Matching a wanted formation energy within a set of crystals that contain hafnium

The aim is to find, among 14 crystals that contain hafnium, a crystal whose formation energy is -1.526 eV/atom to within 0.100 eV/atom. Candidates are calculated one after another using PBEsol in SIESTA 5.4.2. The volume per atom of each candidate is known from earlier calculations and is listed below.

| candidate | structure | volume per atom (Å³) |
|---|---|---|
| HfTi3NbN5 | Imm2 | 10.099 |
| HfVW2Si4 | Pmm2 | 14.910 |
| HfPt2SnS8 | C2/m | 20.863 |
| HfTiVMoO8 | P2 | 12.123 |
| LiHf2AlO6 | P4/mmm | 12.807 |
| ZrHfTiNi3Sn3 | Cm | 18.054 |
| Hf3Si3N8 | Pm | 13.341 |
| Hf2TiN3 | P2/m | 10.817 |
| Sr2ZrHfO6 | I4/m | 13.589 |
| SrHfO3 | cubic perovskite | 13.775 |
| Zr2Hf2C3N | R-3m | 12.341 |
| HfVP2 | Imm2 | 15.380 |
| HfZnBi | P4/mmm | 21.928 |
| HfNbO4 | I-4m2 | 13.479 |

Previous calculations on crystals that contain hafnium show that a higher formation energy is mostly found together with a larger volume per atom. The next candidate is chosen with this in mind. For the first candidate, LiHf2AlO6, the formation energy comes out as -2.591 eV/atom. The last value being too low, HfVP2 follows, with a larger volume per atom of 15.380 Å³. It returns -0.994 eV/atom. The straight line through the two most recent results reaches the target near a volume per atom of 14.523 Å³. HfVW2Si4, with 14.910 Å³, is the closest candidate left. Its result is -0.248 eV/atom. The value for HfVW2Si4 runs counter to the rule of thumb, moving away from the target. Volume per atom is therefore not the sole guide, and further candidates are considered. Being too high, the last result points to a smaller volume per atom. Hf3Si3N8, with 13.341 Å³, is calculated next and gives -1.477 eV/atom. This candidate satisfies the target within the tolerance, which completes the search after four runs.